Locating a target value of elastic constant C12 among crystals that contain aluminium

This section describes a search among 14 crystals that contain aluminium for an elastic constant C12 of 27 GPa (tolerance 6 GPa). Candidates were calculated sequentially with PET-OMat-S in UPET. The volume per atom of each candidate, as known from earlier calculations, is listed in the table below.

| candidate | volume per atom (Å³) |
|---|---|
| Al2Fe (I4/mmm) | 12.8 |
| Ti6CrAlC4 (P-6m2) | 12.4 |
| AlFe (CsCl type) | 11.9 |
| HfNbAl3C4 (P-6m2) | 11.6 |
| TiAl2W (I4/mmm) | 15.6 |
| Al3Ni5Ge2 (P4/mmm) | 12.4 |
| AlGa5As6 (R3) | 23.8 |
| ZnAlSbS (R3m) | 25.4 |
| TiAlN2 (P4/mmm) | 9.2 |
| AlIn6Sb3As4 (R3m) | 31.7 |
| Ti4AlGeC2 (P-6m2) | 13.7 |
| TiAl (P4/mmm) | 16.2 |
| Al2Ga2In3P7 (R3m) | 23.2 |
| AlMo3 (Fm-3m) | 15.5 |

Among crystals that contain aluminium, a larger volume per atom has in earlier results mostly gone with a lower elastic constant C12. The selection of candidates was guided accordingly.

The first calculation, for TiAl, yields an elastic constant C12 of 62 GPa.

This is too high, so a crystal with a larger volume per atom was chosen next: Al2Ga2In3P7, with a volume per atom of 23.2 Å³. It gives 43 GPa.

The last two results, connected by a straight line, point to a volume per atom of around 29.1 Å³. Of those remaining, AlIn6Sb3As4 lies nearest at 31.7 Å³ and yields 29 GPa.

This is the crystal sought, identified after three runs.